The question here: at what strain along [100] under uniaxial stress does the uniaxial stress of Sc4InN5 (C2/m) reach 6.44 GPa, within 0.70 GPa? We answer it with PBE calculations in CP2K. Only the settings -2, -1, +1 and +2 % can actually be computed here.

A first run at -2 % comes out at -6.96 GPa. So far the result is too low. We know that more stretching needs more tensile stress. That points us to +1 %, and this run gives 3.40 GPa. Going by a straight line through the two latest runs, the target sits at about +1.9 %. We run at +2 % and obtain 6.73 GPa. That is within the tolerance, so the search ends here after three runs.

The table below lists all the runs described above, in the order they were made.

| strain (%) | uniaxial stress (GPa) |
|---|---|
| -2 | -6.96 |
| 1 | 3.40 |
| 2 | 6.73 |